This memo tracks a search: for Mg3ZnO4 (P4/mmm), what pressure brings the minimum direct gap to 3.5 eV within 0.1 eV? Each run uses PBE+D3 in Quantum ESPRESSO 7.5. The choice is restricted to the settings we can actually run, which are 0, 2.5, 5 and 10 GPa.

At 2.5 GPa, the first result is 3.7 eV.

Since the result is too high and a single run gives no direction, we add a run at 0 GPa, which gives 3.5 eV. That result is within the tolerance, which wraps up the search after two runs.